## Screening sheets that contain iodine for a chosen electron affinity

Our task is to find, among 8 sheets that contain iodine, a crystal with an electron affinity of 4.009 eV, within 0.060 eV. Each candidate is calculated in turn with LDA, using GPAW. Before these calculations were made, the crystal structures had been relaxed with a different method, PBE+D3(BJ).

Each candidate's band gap is already available from earlier calculations, and the table below sets these values out.

```
candidate,form,band gap (eV)
NbIBrO,2 layers,0.65
PbI2,3 layers,2.20
CdI2,"turned 180°, I over a deeper I",2.32
YIO,single layer,3.38
YBiI6,2 layers,2.85
NbI2O,single layer,0.65
SnPb3I8,single layer,2.09
MgI2,single layer,3.79
```

Our choice is guided by earlier results for sheets that contain iodine, in which a larger band gap mostly went along with a smaller electron affinity.

The first candidate is MgI2, and the calculation gives an electron affinity of 2.878 eV.

As the last result is too low, we pick SnPb3I8, whose band gap of 2.09 eV is smaller, and find 4.144 eV.

A linear estimate from the last two results places the target near a band gap of 2.27 eV. Among those left, CdI2 comes closest with 2.32 eV, and the calculation gives 3.994 eV.

With this result inside the tolerance, we have found the crystal we were looking for.